The aim is to identify which of 8 crystals that contain indium has a density of 7.2 g/cm³, within 0.1 g/cm³. The density is calculated for one candidate at a time, using PBE+D3(BJ) in VASP 6.6.1. The table below gives the known mean atomic mass of every candidate.

```
candidate,structure,mean atomic mass (u)
AlIn2N3,P-6m2,49.8
VInTe4,P2/m,112.7
VInP2Cl2,Pm,49.8
InB5P2N4,Cm,23.9
InBi3Te3,R3m,160.7
Ga3In9TeSe6S5,P31m,83.5
InSe,R3m,96.9
In4TeSeS2,P3m1,91.2
```

For crystals that contain indium, previous results indicate that the density is mostly higher where the mean atomic mass is higher. The next candidate is chosen on this basis.

Starting with VInP2Cl2, the result obtained is 4.1 g/cm³. Since the result falls short of the target, the next candidate should have a higher mean atomic mass. VInTe4, at 112.7 u, is selected and yields 6.9 g/cm³. This is too low, so a crystal with a higher mean atomic mass is chosen next: InBi3Te3, with a mean atomic mass of 160.7 u. It gives 8.3 g/cm³. After three runs, the workflow stops with no result in the required range. The selection rule, applied to the values computed so far, indicates a mean atomic mass between 112.7 u and 160.7 u for the wanted crystal. None of the candidates not yet computed lies in this range. The value closest to it is 6.9 g/cm³, obtained for VInTe4.